We look among 12 point defects in crystals that contain titanium for one with a maximum gap near the Fermi level of 0.70 eV, within 0.07 eV. The maximum gap near the Fermi level is calculated with PBEsol in VASP, one candidate after another. We begin from the distance to the site's neighbours of the candidates, taken from earlier calculations and given in the table that follows.

```
candidate	crystal structure	defect	mean distance to neighbours (Å)
Mg3Ti2O7	Cmc2_1	25% V	1.93
Ba2TiSnO6	Fm-3m	Ga-doped, cell of 40 atoms	2.05
Zr2TiGeO8	Cm	12.5% N	2.13
TiO2	Pnnm	Bi-doped, −1.2% biaxial strain in the (100) plane, cell of 24 atoms	2.15
ZrTiPb2O6	Amm2	8.33% N	2.15
TiSn4S10	–	5% Cl, sheet	2.66
BaTiO3	Pmm2	Nb-doped, −3% biaxial strain in the (100) plane, cell of 40 atoms	1.98
TiSiC2	P3m1	As-doped, cell of 36 atoms	2.44
SrTiO3	cubic perovskite	Te-doped, cell of 35 atoms	2.10
TiNiSn	half-Heusler	Nb-doped, cell of 24 atoms	2.53
Zr2HfTiO8	Cmmm	25% La	2.32
TiCd2SnO6	R3	Sb-doped, cell of 40 atoms	2.29
```

Earlier results for point defects in crystals that contain titanium show that those with a larger distance to the site's neighbours mostly have a smaller maximum gap near the Fermi level. We use this to guide the choice among the candidates.

Starting with Te-doped SrTiO3, we obtain a maximum gap near the Fermi level of 1.23 eV.

Too high. Following the rule of thumb, we move to a larger distance to the site's neighbours and calculate Zr2HfTiO8 with 25% La (2.32 Å), which gives 2.48 eV.

With Zr2HfTiO8 with 25% La the value moves away from the target, which shows that the distance to the site's neighbours is not the only factor. We carry on with the search. To bring the value down, the next candidate is TiSn4S10 with 5% Cl, with a larger distance to the site's neighbours, namely 2.66 Å. Its result is 0.72 eV.

This value lies within the tolerance of the target, so this crystal is the one we were looking for.